Ionisation energy across films that contain indium

There are 10 films that contain indium to choose from. We want one whose ionisation energy is 5.46 eV, to within 0.02 eV. The ionisation energy is calculated for each candidate in turn, with VASP at the PBEsol level.

Earlier calculations cover the band gap of each candidate. The values are collected in this table.

```
candidate,crystal structure,film,band gap (eV)
AlGaIn4N6(010),Cm,15.3 Å,0.676
In5SbAs4(11-20),R3m,4.4 Å,1.389
AlGa2InSb4(11-20),P3m1,6.6 Å,0.458
GaIn2As3(11-20),P3m1,8.4 Å,0.950
Ga2In2SbAs3(11-20),R3m,10.6 Å,0.637
Ga2InAsP2(010),Imm2,18.0 Å,0.532
In5As2P3(100),I-4m2,8.4 Å,1.048
AlInAs2(11-20),P3m1,8.3 Å,1.410
Al4InAs3P2(11-20),R3m,8.0 Å,1.128
NaInS2(11-20),R-3m,3.8 Å,2.619
```

The choice is guided by earlier results for films that contain indium. They show that a larger band gap mostly comes with a higher ionisation energy.

We start with Ga2InAsP2(010). The result is 4.99 eV.

The result is below the target. The next candidate should have a larger band gap. We take In5SbAs4(11-20), whose band gap is 1.389 eV, and get 5.05 eV.

Too low. We move to a larger band gap and try NaInS2(11-20) (2.619 eV). The result is 5.83 eV.

Too high. We move to a smaller band gap and try AlInAs2(11-20) (1.410 eV). The result is 5.31 eV.

The band gap range left open by the search is 1.410 eV to 2.619 eV. This range follows from the results so far and the rule used to pick candidates. There are no untried candidates inside it. The search therefore ends here, after four runs. Of the crystals tried, AlInAs2(11-20) came closest with 5.31 eV.